Search across 13 crystals that contain nitrogen. Target density: 5.48 g/cm³ ± 0.20 g/cm³. Each candidate is run with r2SCAN in VASP 6.6.1.

Known mean atomic mass for each candidate:

```
candidate     structure  mean atomic mass (u)
ZrTa2Nb2MoN6        P-6                 68.24
Ru2N             rutile                 72.05
Ga4PN3            P-43m                 43.99
Sc5InN6            Cmmm                 35.30
Ti8CN3             P2/m                 36.41
Ta4Ru2N3           C2/m                107.55
NbMo3N4            P2/m                 54.60
Y2Sc3N5            C2/m                 38.27
Sc2Al2InN5         R-3m                 32.87
Ga4AsN3              Cm                 49.48
YSc2In2N5          Amm2                 47.85
Al3InN4            Pmmm                 31.47
ScCuNF             P3m1                 35.38
```

Earlier results on crystals that contain nitrogen show a trend: where mean atomic mass is higher, density is mostly higher. Candidates are chosen with this in mind. First candidate: NbMo3N4. Density: 8.89 g/cm³. Result too high. Next candidate Al3InN4, mean atomic mass 31.47 u, lower than before. Result 5.53 g/cm³. Target met. This crystal ends the search after two runs.